**Tuning the volume per atom of ZrRu3C (Pm-3m) by pressure**

We run VASP with PBE+rVV10L at several values of the pressure until the volume per atom of ZrRu3C (Pm-3m) lies within 0.010 Å³ of 13.291 Å³. Runs are possible only at 0, 2, 4 and 6 GPa, and the search therefore stays within this set.

At 0 GPa, the first calculation yields 13.574 Å³. So far the value is too high. We know that pressure lowers the volume per atom. The next run therefore uses 4 GPa and returns 13.380 Å³. A straight line through the two latest runs points to about 5.8 GPa. The closest available setting, 6 GPa, returns 13.288 Å³. That meets the tolerance, so no further run is needed.